The aim is a mean nearest-neighbour distance of 2.74 Å, within 0.02 Å, among 12 crystals of the CsCl type. Each candidate gets its own optB86b-vdW calculation in VASP. Candidates and their known mean atomic mass:

\begin{tabular}{lr}
\hline
candidate & mean atomic mass (u) \\
\hline
WMo & 139.90 \\
ScPt & 120.02 \\
HfZn & 121.94 \\
YCu & 76.23 \\
ZnAg & 86.62 \\
MnAl & 40.96 \\
YRh & 95.91 \\
MnMo & 75.44 \\
YZn & 77.14 \\
AlCu & 45.26 \\
AlIr & 109.60 \\
NiSi & 43.39 \\
\hline
\end{tabular}

For crystals of the CsCl type, past results show a higher mean atomic mass usually together with a larger mean nearest-neighbour distance. Candidates are picked accordingly. AlIr is calculated first and gives 2.60 Å. The result lies below the target, so the search moves to a higher mean atomic mass. WMo, at 139.90 u, gives 2.74 Å. After two runs, WMo hits the target of 2.74 Å with 2.74 Å.